We want the biaxial strain in the (0001) plane that brings the density of NaSbO3 (R-3) to 5.011 g/cm³, to within 0.007 g/cm³. Calculations with LDA in CP2K are used to find it. Only the settings -1, -0.5, 0, +0.5 and +1 % can be used for runs.

A first run at +1 % yields 4.948 g/cm³. So far the result is too low, and stretching a crystal usually lowers its density. The search therefore moves to 0 %, on the side that corrects this, and obtains 5.014 g/cm³.

The result is within the tolerance, which ends the search. Exactly 5.011 g/cm³ would correspond to about +0.045 %, interpolated between the runs.